Finding the share of S replaced by Se at which SnS2 (Fd-3m) reaches a target volume per atom

We sought the share of S replaced by Se at which the volume per atom of SnS2 (Fd-3m) reaches 23.97 Å³, within 0.20 Å³, using PET-MAD-S 1.6 calculations in UPET. Runs can be carried out only at 0, 25, 50, 87.5 and 100 %, with no intermediate settings.

The search starts at 100 % with a result of 27.03 Å³.

With the first run placed at one end of the range of settings and its result too high, all remaining candidates lie on a single side. Among them, 50 % comes next, and it gives 25.27 Å³.

The linear estimate based on the last two runs is about 13 %, and the closest setting that can be used, 25 %, gives 24.41 Å³.

The value approaches the target but does not yet reach it. Going further, to 0 %, gives 23.58 Å³.

No available setting reproduces 23.97 Å³ within the tolerance. The results for the neighbouring settings 0 % and 25 % enclose the target, and the one for 0 %, 23.58 Å³, comes closest. Interpolating linearly between them places the target at about 12 %.

The following table gathers the complete set of runs from the preceding discussion, ordered as they were made.

```json
[
  {"share replaced (%)": 100, "volume per atom (Å³)": 27.03},
  {"share replaced (%)": 50, "volume per atom (Å³)": 25.27},
  {"share replaced (%)": 25, "volume per atom (Å³)": 24.41},
  {"share replaced (%)": 0, "volume per atom (Å³)": 23.58}
]
```